## Oxygen vacancies selected by their defect formation energy

The aim is to find, among 10 oxygen vacancies, a crystal with a defect formation energy of 5.400 eV, allowing 0.100 eV. Calculations with PBEsol in VASP 6.6.1 are done for one candidate after another. Earlier calculations give the maximum shift of a host atom of each candidate, as listed in the following table.

| candidate | crystal structure | defect | max. shift of a host atom (Å) |
|---|---|---|---|
| YTaO4 | I-4m2 | O vacancy (next to 1 Ta and 2 Y), cell of 29 atoms | 0.11 |
| Li8CeO6 | R-3 | O vacancy, cell of 29 atoms | 0.35 |
| Ba2LaTlCu2O7 | Pmm2 | O vacancy (site 4 of 4), cell of 25 atoms | 0.65 |
| W3MoO12 | P4 | O vacancy (site 4 of 6), cell of 31 atoms | 0.51 |
| Rb2WO4 | C2/m | O vacancy (site 1 of 3), cell of 27 atoms | 0.35 |
| MgTiAl2O6 | P-3m1 | O vacancy (next to 1 Al), cell of 39 atoms | 0.18 |
| PtRuO4 | Cmmm | O vacancy (next to 1 Pt and 2 Ru), cell of 23 atoms | 0.26 |
| Li4GeO4 | Cmcm | O vacancy (site 2 of 2), cell of 35 atoms | 0.24 |
| MnIn2FeO6 | P-6m2 | O vacancy (next to 3 Fe), cell of 29 atoms | 0.28 |
| Li2MnSiO4 | I-42m | O vacancy (site 2 of 2), cell of 31 atoms | 0.17 |

Earlier results for oxygen vacancies show that those with a larger maximum shift of a host atom mostly have a lower defect formation energy. This trend guides the choice among the candidates. The first candidate is the O vacancy in Li4GeO4, and its defect formation energy comes out as 4.590 eV. Being below the target, this result leads us to the O vacancy in Li2MnSiO4, which has a smaller maximum shift of a host atom of 0.17 Å. The calculation returns 5.668 eV. A linear estimate from the last two results suggests a maximum shift of a host atom near 0.19 Å. The closest remaining candidate is the O vacancy in MgTiAl2O6, with 0.18 Å, which yields 5.381 eV. The search thus ends with this crystal, which matches the target of 5.400 eV within the tolerance. In total it took three runs.